# Identification of a crystal with the required transverse speed of sound among crystals that contain indium

Sought is the crystal among 11 crystals that contain indium with a transverse speed of sound of 3.44 km/s, within 0.07 km/s. The transverse speed of sound is calculated one candidate at a time with PBEsol in the unnamed code.

The table below lists the volume per atom of every candidate, as obtained in earlier calculations.

```
candidate          volume per atom (Å³)
Al5InAs6 (C222)                    23.6
YAlIn2O6 (R3)                      11.8
AlIn4As5 (R3m)                     27.1
Sc2GaIn2N5 (R3m)                   11.4
Sc2InN3 (P-3m1)                    11.6
Ga3InAs2P2 (Pm)                    22.6
AlGa2InSb4 (P3m1)                  30.2
LiInTe2 (Imma)                     26.2
AlGaIn4As6 (Cm)                    26.2
Ga2In3As3P2 (R3m)                  24.9
In4SbP3 (R3m)                      27.5
```

Among crystals that contain indium, a larger volume per atom has mostly been found together with a lower transverse speed of sound in earlier calculations, and the search is guided accordingly.

For Sc2GaIn2N5, the first candidate, the transverse speed of sound comes out as 3.96 km/s. This is too high, so a crystal with a larger volume per atom is taken next: YAlIn2O6, with 11.8 Å³. It gives 3.41 km/s. The crystal sought is thus identified after two runs.